Screening films that contain aluminium by electron affinity

Among 16 films that contain aluminium, one with an electron affinity of 2.59 eV is sought. The tolerance is 0.07 eV. Candidates are calculated one after the other with HSE06 in VASP 6.6.1. Relaxation of the structures was done first, with PBEsol.

Earlier calculations give the band gap of each candidate. The table lists them.

\begin{tabular}{lrrr}
\hline
candidate & crystal structure & film & band gap (eV) \\
\hline
AlInAsP(11-20) & P3m1 & 8.2 Å & 2.3 \\
AlH3(11-20) & R-3c & 11.0 Å & 3.1 \\
InAlSb2(11-20) & R3m & 4.5 Å & 1.9 \\
Al3In2P5(11-20) & R3m & 6.0 Å & 1.2 \\
Al4BSb5(100) & Imm2 & 8.4 Å & 1.1 \\
AlIn2Sb2As(11-20) & P3m1 & 8.9 Å & 1.4 \\
AlGa2Sb3(100) & Imm2 & 6.5 Å & 0.3 \\
Al2GaAs3(100) & I-4m2 & 10.1 Å & 1.4 \\
AlBP2(11-20) & R3m & 3.5 Å & 2.4 \\
AlGa2AsP2(010) & Cm & 7.8 Å & 1.9 \\
AlGa2Sb2As(010) & Imm2 & 4.2 Å & 1.8 \\
AlCuO2(11-20) & P6\_3/mmc & 7.1 Å & 3.0 \\
Al5As4P(100) & I-4m2 & 4.0 Å & 2.7 \\
Al5InP6(010) & Cm & 17.6 Å & 1.8 \\
Al2AsP(11-20) & R3m & 17.8 Å & 1.6 \\
Sc5Al3In2N10(11-20) & – & 8 Å, In at the surface & 1.2 \\
\hline
\end{tabular}

Earlier results cover films that contain aluminium. In them, a smaller electron affinity usually accompanies a larger band gap. That trend guides which candidate comes next.

1. The search starts with AlIn2Sb2As(11-20). The result is 3.75 eV.
2. Too high. The next pick is AlCuO2(11-20), whose band gap is larger, at 3.0 eV. The result is 2.59 eV.

It matches the target of 2.59 eV. The search stops after two runs.